The aim is to locate the pressure for which ZnCdSn2O4 (Imm2) has a mean nearest-neighbour distance of 2.084 Å, accurate to 0.001 Å, and MACE 0.3.16 calculations at the MACE-MPA-0+D3(BJ) level serve this purpose. Because runs can be performed only at 0, 1.5, 3 and 6 GPa, the discussion that follows is confined to these settings.

At 0 GPa, the initial calculation yields 2.098 Å. The result so far was too high, and since pressure usually brings the atoms closer together, the next run used 3 GPa, which gave 2.091 Å.

A straight line through the last two runs reaches the target at about 6.0 GPa, and the nearest available setting, 6 GPa, gives 2.084 Å. The result is therefore close enough to the target, and the search concluded after three runs.

Each of the calculations discussed above is listed in the table that follows, in the order in which it was run.

<table>
<tr><th>pressure (GPa)</th><th>mean nearest-neighbour distance (Å)</th></tr>
<tr><td>0</td><td>2.098</td></tr>
<tr><td>3</td><td>2.091</td></tr>
<tr><td>6</td><td>2.084</td></tr>
</table>